Which biaxial strain in the (001) plane brings AlP (zinc blende) to the target electronic permittivity?

The aim is to find the biaxial strain in the (001) plane at which AlP (zinc blende) reaches an electronic permittivity of 8.178, to within 0.004. We use PBE calculations, run in Quantum ESPRESSO. The settings we can compute are limited to 0, +0.75, +1.5 and +2.25 %.

Our first run is at 0 % and gives 8.157.

A first run at the outermost setting gave a value that was too low. The only way to go from there is toward the other end, so we tried +0.75 % next and got 8.177.

This is close enough to the target of 8.178, and the search ends after two runs.